## A mean nearest-neighbour distance to order: picking from crystals of space group P-3m1

One by one, 13 crystals of space group P-3m1 can be calculated with PBE in GPAW 26.7.0. The question is which of them has a mean nearest-neighbour distance of 2.2024 Å, within 0.0300 Å.

We already have the mean atomic mass of each crystal, as listed here.

| candidate | mean atomic mass (u) |
|---|---|
| AlCo2Si2 | 40.2 |
| Fe3Co2Pt | 80.1 |
| ScIn2N3 | 52.8 |
| TiNb2C3 | 45.0 |
| LiGa2AgSi2 | 51.7 |
| Mg2GeO4 | 26.5 |
| Au3Bi2 | 201.8 |
| Cs3Sb2Br9 | 97.2 |
| BaMg2Bi2 | 120.8 |
| In3Pd2 | 111.5 |
| Ti3Nb3Al2C4 | 43.7 |
| Ta2Nb | 151.6 |
| Si3Sn | 50.7 |

The search is guided by earlier results for crystals of space group P-3m1, in which a higher mean atomic mass usually came with a larger mean nearest-neighbour distance.

1. We begin with Cs3Sb2Br9. Its mean nearest-neighbour distance comes out as 3.0434 Å.
2. That is too high, so the next candidate should have a lower mean atomic mass: Mg2GeO4, at 26.5 u. It gives 1.8794 Å.
3. A linear estimate from the last two results points to a mean atomic mass near 46.1 u. The closest remaining candidate is TiNb2C3, with 45.0 u, and its result is 2.2115 Å.

That matches the target of 2.2024 Å within the tolerance, so the search ends with this crystal.